# Fe7Co4Ni3 (P4/mmm): finding the biaxial strain in the (110) plane that gives a chosen density

At which biaxial strain in the (110) plane does the density of Fe7Co4Ni3 (P4/mmm) come to 8.36 g/cm³, within 0.03 g/cm³? I answered this with MEAM calculations in LAMMPS. Runs can be done at -2.4, -1.2, 0, +1.2 and +2.4 % and at no other setting.

The first run, at 0 %, gave 8.22 g/cm³. The value so far is too low. Since stretching a crystal usually lowers its density, I moved to −2.4 %, which gave 8.49 g/cm³. A straight line through the last two runs reaches the target at about −1.2 %. The nearest setting available is −1.2 %, and it gave 8.35 g/cm³. Since this lies within the tolerance, no further runs were needed. The search took three runs in total.